## Finding the strain along [0001] under uniaxial stress at which Cu (hcp) has the maximum zone-centre phonon frequency without LO shift we want

Here is the question. At which strain along [0001] under uniaxial stress does the maximum zone-centre phonon frequency without LO shift of Cu (hcp) reach 269.86 cm⁻¹, within 1.00 cm⁻¹? We answer it with PET-MAD-S 1.6 calculations in UPET. The catch is that runs exist for -1.6, -0.8, 0, +0.8 and +1.6 % and for nothing in between.

At +1.6 %, the first run gives 241.07 cm⁻¹. At the extreme setting used first, the computed value is too low. The remaining settings lie on a single side, and +0.8 % is taken next. It gives 248.29 cm⁻¹. A linear estimate from the last two points puts the target near -1.59 %. We run at -1.6 %, the closest available setting. That gives 270.13 cm⁻¹. That is close enough to the target. The search took three runs.

The table below lists every run described so far. They appear in the order in which they were done.

```
strain (%)  max. phonon at Γ, no LO shift (cm⁻¹)
1.6                                       241.07
0.8                                       248.29
-1.6                                      270.13
```